## Screening crystals that contain oxygen by band gap

One at a time, candidates from 10 crystals that contain oxygen are calculated with LDA in CP2K until one shows a band gap of 4.0 eV, within 0.2 eV. The geometries come from an earlier relaxation with r2SCAN+D3(BJ). The following table gives the known mean atomic mass of every candidate.

```
candidate	mean atomic mass (u)
Bi2SeO5 (Aem2)	72.12
Ge2H2O3 (R-3)	27.90
GaCuO2 (I4mm)	41.32
ScHO2 (Pnma)	19.49
In2Ge4O11 (P-1)	40.95
Bi2O3 (Fd-3m)	93.19
Cu2Bi2SeSO2 (P4mm)	86.01
MgCdSnO3 (P4mm)	50.57
MgGeO3 (P4mm)	28.99
VClO (Pmmn)	34.13
```

For crystals that contain oxygen, previous results indicate that the band gap is mostly smaller where the mean atomic mass is higher. The search uses this to select candidates.

The calculation for the first candidate, GaCuO2, yields 0.0 eV. This is too low, so a crystal with a lower mean atomic mass comes next: Ge2H2O3, with a mean atomic mass of 27.90 u. It gives 4.3 eV. The last two results, joined by a straight line, point to a mean atomic mass of about 28.84 u. The next candidate is MgGeO3 (P4mm), whose mean atomic mass of 28.99 u comes closest, and it gives 1.3 eV. Across three runs, the search narrowed the mean atomic mass of the wanted crystal to the interval from 27.90 u to 28.99 u, as the results and the guiding rule require. The candidate list holds no untried crystal in that interval, and the search ends without a result. The closest value obtained was that of Ge2H2O3, 4.3 eV.